At which biaxial strain in the (001) plane does the maximum zone-centre phonon frequency without LO shift of NaYAsBr (P4/mmm) come to 172.5 cm⁻¹, within 2.0 cm⁻¹? We answer this with CHGNet 0.3.0 calculations in the chgnet package. Calculations are available only at -3, -2, -1 and 0 %.

Starting at 0 %, we obtain 132.7 cm⁻¹. Because the first run, at the end of the range, produced a value below the target, the search continued on the only side left. The run at -1 % gave 153.5 cm⁻¹. A straight line through the last two runs reaches the target at about -1.9 %. The nearest available setting, -2 %, gives 162.9 cm⁻¹. Drawing a straight line through the last two results gives about -3.0 % for the target. At -3 %, the nearest setting available, the result is 173.9 cm⁻¹. The target of 172.5 cm⁻¹ is thus met within the tolerance, and the search stops here.